Using PBE+D3(BJ) in VASP 6.6.1, candidates from 12 point defects in crystals that contain hafnium are calculated one after the other until one has a change in volume per atom within 0.10 % of 0.53 %.

Distances to the site's neighbours for each candidate, from earlier calculations:

```
candidate   crystal structure                                               defect  mean distance to neighbours (Å)
HfTiSn2S8                  Cm                           Bi-doped, cell of 24 atoms                            2.681
ZrHfTi2S8                P2/m                                             6.25% Cl                            2.613
Zr2HfSe4S2               P3m1                           As-doped, cell of 36 atoms                            2.675
ZrHfSe2S2               P-3m1                           Cl-doped, cell of 24 atoms                            2.681
HfSn4Se3S7                 Cm                           Te-doped, cell of 30 atoms                            2.881
HfTeSe                   P3m1                           As-doped, cell of 27 atoms                            2.617
HfSe2               CdI2 type  5.56% Br, −0.75% biaxial strain in the (0001) plane                            2.789
ZrHf2Se6                P-3m1                           In-doped, cell of 36 atoms                            2.744
HfS3                   P2_1/m     4.17% I, +1.5% biaxial strain in the (001) plane                            2.725
ZrHf2SeS5                P3m1                           As-doped, cell of 36 atoms                            2.648
ZrHf2Se4S2               P3m1                           As-doped, cell of 36 atoms                            2.659
ZrHfTiSe6                P3m1                                             16.7% Br                            2.749
```

Guiding the choice: in earlier results for point defects in crystals that contain hafnium, those with a larger distance to the site's neighbours mostly had a larger change in volume per atom.

In-doped ZrHf2Se6 is calculated first and gives −0.30 %. With the value too low, HfSe2 with 5.56% Br comes next for its larger distance to the site's neighbours of 2.789 Å, and it gives 0.53 %. That matches the target within tolerance, and the search ends with this crystal.